Among 10 crystals of space group Pm, I searched for one with a minimum direct gap of 4.7 eV, within 0.1 eV. The calculations used MS2 in VASP 6.6.1, one candidate per run. I took structures that had already been relaxed with r2SCAN. This table lists the known mean atomic mass of every candidate.

| candidate | mean atomic mass (u) |
|---|---|
| ZrHfSi2O8 | 37.8 |
| Si3Ge3N8 | 29.6 |
| Si5GeN8 | 23.2 |
| ZrHfSn2O8 | 52.9 |
| ZrHfGe2O8 | 45.2 |
| ZrHfTi2O8 | 41.1 |
| TaNb2PO10 | 39.8 |
| AlGa2Sb3 | 88.6 |
| TaNb2AsO10 | 43.0 |
| TaNb2VO10 | 41.3 |

Earlier results for crystals of space group Pm show that those with a higher mean atomic mass mostly have a smaller minimum direct gap. I used that to choose among the candidates. ZrHfGe2O8 came first. Its minimum direct gap is 4.4 eV. Too low, so I picked TaNb2VO10, whose mean atomic mass is lower at 41.3 u. Its result is 2.2 eV. The rule of thumb doesn't hold for TaNb2VO10. Its result moved away from the target, so mean atomic mass is not the whole story. Since the result is below the target, we pick a crystal with a lower mean atomic mass, namely Si5GeN8 (23.2 u). It gives 4.7 eV. This is the one. The search among the crystals stops here.